## Locating the strain along [010] under uniaxial stress at which TaCoRhRu (Pmmm) reaches a target Fermi velocity

The aim is to find the strain along [010] under uniaxial stress that brings the Fermi velocity of TaCoRhRu (Pmmm) to 3.912 ×10⁵ m/s, within 0.010 ×10⁵ m/s. We answer this with PBE in GPAW 26.7.0. We relax all crystal structures with PBEsol before these calculations. The available settings are limited to -3, -1.5, 0, +1.5 and +3 %.

At 0 %, the first calculation yields 3.848 ×10⁵ m/s. This is too low, and a single run does not show which way to go, so we add a run at +3 %. It gives 3.741 ×10⁵ m/s. A linear estimate from the last two runs places the target near -1.8 %. We run the closest available setting, -1.5 %, and obtain 3.907 ×10⁵ m/s. This value is within the tolerance, which ends the search.